I wanted to find, among 12 crystals that contain manganese, one with a minimum optical phonon frequency of 235.51 cm⁻¹ give or take 9.00 cm⁻¹. Each candidate was calculated in turn with PBE in the unnamed plane-wave code.

I collected the bulk modulus of the candidates from earlier calculations in this table:

| candidate | bulk modulus (GPa) |
|---|---|
| HfMn (WC type) | 94.4 |
| MnCoNi6 (P4/mmm) | 187.6 |
| MnSi2 (fluorite) | 119.6 |
| Mn2Pd (P-3m1) | 93.8 |
| MnHgS2 (P-4m2) | 55.7 |
| TiMn2Mo (Heusler) | 229.9 |
| BaMnBiAs (I4/mmm) | 40.9 |
| MnFe6Co (P4/mmm) | 194.3 |
| SrMn2O4 (I4_1/a) | 106.1 |
| MnAlCoSi (F-43m) | 206.9 |
| MnSi2 (I4/mmm) | 188.2 |
| Li2Mn3CdO8 (R-3m) | 87.8 |

In earlier results for crystals that contain manganese, the ones with a higher bulk modulus mostly had a higher minimum optical phonon frequency, which is what I used here.

For Mn2Pd, my first candidate, the minimum optical phonon frequency is 81.55 cm⁻¹. That is too low. The next candidate has a higher bulk modulus. It is MnAlCoSi, at 206.9 GPa, and it gives 237.38 cm⁻¹. So this crystal is the answer, after two runs.